### Selection of a crystal by longitudinal speed of sound from crystals of space group Pm-3m

The question is which of 8 crystals of space group Pm-3m has a longitudinal speed of sound of 7.726 km/s, within 0.200 km/s. The longitudinal speed of sound is calculated with PBEsol in VASP, one candidate at a time. The volume per atom of each candidate is known from earlier calculations and is listed in the following table.

| candidate | volume per atom (Å³) |
|---|---|
| Ca3VSe4 | 23.372 |
| Sc4CN3 | 11.489 |
| Li4HCl3 | 14.919 |
| Mg4SeO3 | 12.544 |
| ZrV3N4 | 9.460 |
| Ca3PbSe4 | 26.249 |
| Y3InC | 23.030 |
| La4P3S | 26.105 |

In earlier results for crystals of space group Pm-3m, the longitudinal speed of sound mostly falls as the volume per atom rises, and this relation guided which candidate came next.

1. The search begins with Sc4CN3, which gives 9.556 km/s.
2. As the value is above the target, Li4HCl3 is chosen next for its larger volume per atom of 14.919 Å³, and it gives 6.033 km/s.
3. A straight line through the last two results puts the target at a volume per atom of about 13.271 Å³. Of the remaining candidates, Mg4SeO3 comes closest with 12.544 Å³, and it gives 7.605 km/s.

Its result meets the target of 7.726 km/s within the tolerance, which identifies it as the crystal sought.